To find the biaxial strain in the (001) plane at which Si3Ge2C3 (Cmm2) attains a band gap of 0.38 eV, within 0.01 eV, we performed a series of GFN1-xTB calculations with tblite 0.8.0. Since runs are possible only at -1.5, -0.75, 0, +0.75 and +1.5 %, the answer is restricted to these values.

The search started from 0 %, which gives a value of 0.36 eV.

With the value below the target and only one run available, we probed the dependence with a calculation at -0.75 %, which gives 0.33 eV.

The straight line defined by the last two results crosses the target at approximately +0.50 %, so the next run was made at +0.75 %, the nearest available setting. It yields 0.38 eV.

The result is thus within the tolerance, and the search concluded after three runs in total.